This search covers 15 single layers. We seek an electron affinity of 2.968 eV within 0.100 eV. Each candidate is calculated in turn with PBEsol in GPAW 26.7.0. Before these calculations, all structures had been relaxed with PBE.

The table lists the band gap of each candidate, taken from earlier calculations.

\begin{tabular}{lr}
\hline
candidate & band gap (eV) \\
\hline
MgPbO2 & 2.423 \\
ZrHfTiS6 & 0.707 \\
In3Se2S & 1.407 \\
HfSnS4 & 0.267 \\
Sc2Sb2Te3SeS2 & 0.739 \\
Zr2Se3S & 0.379 \\
MnFeP2S6 & 0.736 \\
SnBiSbSe4 & 0.523 \\
Ge2TeS & 0.957 \\
BaCaBi2S4F2 & 0.839 \\
TiSn3SeS7 & 0.475 \\
InGeSbSe4 & 0.460 \\
Pb2SO & 1.338 \\
MnBiSbTe4 & 0.485 \\
GeTe & 0.905 \\
\hline
\end{tabular}

Among single layers, those with a larger band gap mostly have a smaller electron affinity, according to earlier results. The search uses this trend.

1. For Ge2TeS, the first candidate, the electron affinity is 3.431 eV.
2. This is too high, so a crystal with a larger band gap is next: Pb2SO, with 1.338 eV. It gives 2.925 eV.

This crystal matches the target of 2.968 eV. No further candidates are needed.